### Finding the pressure that gives Nb2C (CdI2 type) a chosen Fermi velocity

The question is this. At which pressure does the Fermi velocity of Nb2C (CdI2 type) reach 3.173 ×10⁵ m/s, within 0.009 ×10⁵ m/s? We answer it with calculations using LDA in SIESTA. The available settings are limited to 0, 3, 6 and 12 GPa. Other settings cannot be computed.

A first calculation at 0 GPa gives 3.087 ×10⁵ m/s. The opening run, at one extreme of the settings, fell short of the target. Because of this, only settings on one side are left. We try 6 GPa next and obtain 3.172 ×10⁵ m/s. That value is near enough to the target, so we stop after two runs.